The task is to find, among 12 films that contain oxygen, a crystal whose ionisation energy is 7.75 eV to within 0.10 eV. Candidates are computed one by one with PBE in GPAW.

The mean nearest-neighbour distance of each candidate is known from earlier calculations and is listed below.

```json
[
  {"candidate": "GeSnO4(100)", "crystal structure": "P-42_1m", "film": "7.0 Å", "mean nearest-neighbour distance (Å)": 1.9117},
  {"candidate": "Sr2TiSnO6(100)", "crystal structure": "I4/m", "film": "5.7 Å", "mean nearest-neighbour distance (Å)": 2.0248},
  {"candidate": "NbNO(001)", "crystal structure": "P2_1/c", "film": "5.1 Å", "mean nearest-neighbour distance (Å)": 1.8905},
  {"candidate": "SiGeO4(100)", "crystal structure": "Cmmm", "film": "9.2 Å", "mean nearest-neighbour distance (Å)": 1.7920},
  {"candidate": "HfSnO4(110)", "crystal structure": "I4_1md", "film": "7.3 Å", "mean nearest-neighbour distance (Å)": 2.0210},
  {"candidate": "Na2HgO2(100)", "crystal structure": "I4/mmm", "film": "3.5 Å", "mean nearest-neighbour distance (Å)": 2.0641},
  {"candidate": "SiGeN2O(100)", "crystal structure": "P2_1", "film": "4.8 Å", "mean nearest-neighbour distance (Å)": 1.6736},
  {"candidate": "MgZnO2(11-20)", "crystal structure": "R3m", "film": "8.2 Å", "mean nearest-neighbour distance (Å)": 1.9367},
  {"candidate": "ScTaO4(001)", "crystal structure": "P2/c", "film": "10.3 Å", "mean nearest-neighbour distance (Å)": 1.9421},
  {"candidate": "MgTi2O5(001)", "crystal structure": "Cmcm", "film": "10.1 Å", "mean nearest-neighbour distance (Å)": 1.8548},
  {"candidate": "ZrHfO4(100)", "crystal structure": "Pmmn", "film": "5.4 Å", "mean nearest-neighbour distance (Å)": 2.0691},
  {"candidate": "GeO2(0001)", "crystal structure": "P3_121", "film": "9.6 Å", "mean nearest-neighbour distance (Å)": 1.7705}
]
```

We choose with a rule drawn from earlier results for films that contain oxygen: a larger mean nearest-neighbour distance mostly means a lower ionisation energy. The search begins with Na2HgO2(100), which gives 3.11 eV. To bring the value up, we pick GeO2(0001), whose mean nearest-neighbour distance of 1.7705 Å is smaller. This yields 8.25 eV. From a straight line through the last two results, the target should lie at a mean nearest-neighbour distance of about 1.7991 Å. Among the remaining crystals, SiGeO4(100) is closest with 1.7920 Å. Its result is 7.78 eV. So this crystal is the answer, matching 7.75 eV closely enough.